Density of WMoTe4 (Cm) as a function of pressure

The question is which pressure brings the density of WMoTe4 (Cm) to 9.45 g/cm³, within 0.03 g/cm³. It is answered with PET-OMat-S+D3(BJ) in UPET. The data set covers 0, 1, 2, 3 and 4 GPa and no other settings.

The first run, at 0 GPa, gives 8.98 g/cm³. The current value is too low. The next setting is 2 GPa, because pressure raises the density. The result is 9.31 g/cm³. Drawing a straight line through the last two results puts the target near 2.8 GPa. The closest setting we can use is 3 GPa. The result is 9.44 g/cm³. This is within the tolerance. The search ends here.